The task is to find the biaxial strain in the (001) plane at which the density of Zn2SeS (P-4m2) reaches 4.59 g/cm³, within 0.01 g/cm³. This is determined by calculations with Stillinger-Weber in LAMMPS. Only the settings 0, +1.5, +3 and +4.5 % can be run.

The first run, at 0 %, gives 4.67 g/cm³.

Given that the present value is too high and that stretching a crystal usually lowers its density, the appropriate next setting is +3 %. It gives 4.55 g/cm³.

A straight line through the last two points meets the target at about +2.0 %, so the next run is at +1.5 %, the nearest available setting. It gives 4.61 g/cm³.

The search ends without a match. Between the adjacent settings +1.5 % and +3 % the result crosses the target of 4.59 g/cm³, yet both results lie outside the tolerance. Best result: 4.61 g/cm³, at +1.5 %. Estimated setting for 4.59 g/cm³ by linear interpolation: about +2.0 %.